### Finding the biaxial strain in the (001) plane that gives Zn5SeS4 (I-4m2) a target strain normal to the plane

Calculations with Stillinger-Weber in LAMMPS 22 Jul 2025 are used to find out at which biaxial strain in the (001) plane the strain normal to the plane of Zn5SeS4 (I-4m2) equals -2.89 %, to within 0.30 %. The set of settings for which runs can be carried out is fixed to -2.4, -1.2, +1.2 and +2.4 %.

Starting at -2.4 %, the calculation returns 3.04 %. The next setting follows from the fact that a crystal that is stretched in a plane usually gets thinner across it. Since the value so far is too high, the run is made at -1.2 %, and the result is 1.47 %.

A linear estimate from the last two results places the target near +2.1 %. The next run is therefore at +2.4 %, the closest setting available, and it gives -2.78 %. With this result inside the tolerance, the workflow stops, having used three runs in total.

The runs discussed so far appear below, listed in the order in which they were made.

```
strain (%)  normal strain (%)
-2.4                     3.04
-1.2                     1.47
2.4                     -2.78
```